Using GFN1-xTB in tblite, we calculate the estimated Vickers hardness of one candidate at a time, looking among 10 crystals of space group P3m1 for one that gives 19.1 GPa within 0.1 GPa. The table below lists the volume per atom of each candidate, taken from earlier calculations.

| candidate | volume per atom (Å³) |
|---|---|
| AlGaIn2P4 | 24.009 |
| Ga3AlAs4 | 23.414 |
| Al2Ga4As5P | 22.916 |
| SiGe2Sn3 | 28.017 |
| Al2InP3 | 23.111 |
| Ga2InAs3 | 24.546 |
| Al2GaIn3P6 | 24.029 |
| Si2Ge3Sn | 24.712 |
| Si7SnC8 | 11.523 |
| AlGa5As6 | 23.675 |

Earlier results for crystals of space group P3m1 show that those with a larger volume per atom mostly have a lower estimated Vickers hardness. We can use this to guide our choice. The first candidate is Ga2InAs3, and its estimated Vickers hardness comes out as 3.5 GPa. The result is below the target. Following the rule of thumb, we move to a smaller volume per atom and choose Si7SnC8 (11.523 Å³), which gives 19.0 GPa. This crystal matches the target closely enough, and the search is complete.